This section determines the pressure for which the density of MnTl4SnF12 (R-3m) is 7.008 g/cm³ within 0.070 g/cm³. All runs use PBEsol in GPAW 26.7.0. Runs are available at 0, 2, 4, 6 and 8 GPa and at no intermediate or further settings.

The run at 0 GPa is the first and gives 6.534 g/cm³.

Because pressure raises the density, a value that is too low indicates which side to search. The next setting was 4 GPa, and the result was 7.416 g/cm³.

A straight line through the last two runs reaches the target at about 2.1 GPa. The nearest available setting is 2 GPa, which gives 7.037 g/cm³.

This is within the tolerance, so the search ends after three runs.

For reference, the runs described above are collected in the table below in the order in which they were made.

| pressure (GPa) | density (g/cm³) |
|---|---|
| 0 | 6.534 |
| 4 | 7.416 |
| 2 | 7.037 |